We have 10 crystals of space group Imm2. We want one with a Young's modulus of 148.8 GPa, give or take 5.0 GPa. Each candidate is calculated in turn with PET-OMat-S in UPET.

For each candidate, earlier calculations provide the mean nearest-neighbour distance. These values are collected below.

```
candidate,mean nearest-neighbour distance (Å)
Ga2InAs3,2.519
As3N5,1.842
NaLiAu2Ge2,2.710
Li3CoNi5Ge3,2.434
TiTa2VO8,1.983
Al2In3Sb3P2,2.633
FeCoNiPt,2.544
GaIn2As2P,2.513
BeHg2Te3,2.603
In7As2P3N2,2.453
```

Earlier results for crystals of space group Imm2 show a trend. Those with a larger mean nearest-neighbour distance mostly have a lower Young's modulus. We use this to guide the choice.

The first candidate is BeHg2Te3. Its Young's modulus comes out as 46.3 GPa.

The last result is too low. So the next candidate has a smaller mean nearest-neighbour distance: TiTa2VO8, at 1.983 Å. It gives 223.0 GPa.

The result is too high. In7As2P3N2 has a larger mean nearest-neighbour distance, namely 2.453 Å. It comes out at 81.2 GPa.

We are below the target. We pick a crystal with a smaller mean nearest-neighbour distance. That is Li3CoNi5Ge3, with 2.434 Å, and it gives 99.0 GPa.

The search ends here without a match. From the results so far and the rule that guided the search, the wanted crystal should have a mean nearest-neighbour distance between 1.983 Å and 2.434 Å. None of the untried candidates has a mean nearest-neighbour distance in that range. The closest result was that of Li3CoNi5Ge3, at 99.0 GPa.